To determine the biaxial strain in the (001) plane at which Fe2Ni (C2/m) attains a maximum atomic spin moment of 2.384 μB, within 0.006 μB, a series of PBEsol calculations was carried out in the unnamed plane-wave code. Calculations are available only at -1, -0.5, 0, +0.5 and +1 %, so the search is confined to these settings.

The value obtained at +1 %, the starting point, is 2.503 μB.

With the first run placed at one end of the range of settings and its result too high, the remaining candidates all lay on one side, and the following run, at +0.5 %, gave 2.472 μB.

From the last two runs, a linear estimate puts the target at roughly -0.92 %. The closest setting that can be used is -1 %, where the value is 2.388 μB.

This is close enough to the target of 2.384 μB, and the search ended after three runs.